The question for YSc3Al2N6 (Cm) is this: at which strain along [001] under uniaxial stress does its minimum direct gap come to 0.715 eV, within 0.004 eV? Calculations with PBE in CP2K 2026.2 will tell us. The only settings at which we can run the calculation are -1.5, -1, -0.5 and 0 %.

The search opens with a run at 0 %, which gives 0.732 eV. A value that is too high at an end of the range tells us which way to go, since settings exist on one side only. The next step is -1 %, and this run gives 0.677 eV.

The straight line through the two most recent runs crosses the target at about -0.31 %. Taking the closest available setting, -0.5 %, we find 0.712 eV. This meets the target of 0.715 eV within the tolerance, which brings the search to an end.

All of the runs described above appear in the table below, which keeps them in the order in which they were made.

| strain (%) | minimum direct gap (eV) |
|---|---|
| 0 | 0.732 |
| -1 | 0.677 |
| -0.5 | 0.712 |